The aim is to find the pressure at which the change in volume per atom of WMoS4 (Pmma) reaches -5.12 %, within 0.20 %. Calculations with r2SCAN+rVV10 in the unnamed code are used to answer this. Calculations are available only at 1, 2, 3 and 4 GPa, so the question can be answered only for these settings.

Starting at 2 GPa, the calculation returns -3.78 %. The value is too high. Since one run alone does not indicate the direction, a second calculation follows at 1 GPa, yielding -2.11 %. According to a linear estimate from the last two runs, the target lies at about 2.8 GPa. A run at the nearest available setting, 3 GPa, gives -5.18 %. The result is close enough to the target value of -5.12 %, so the search ends after three runs.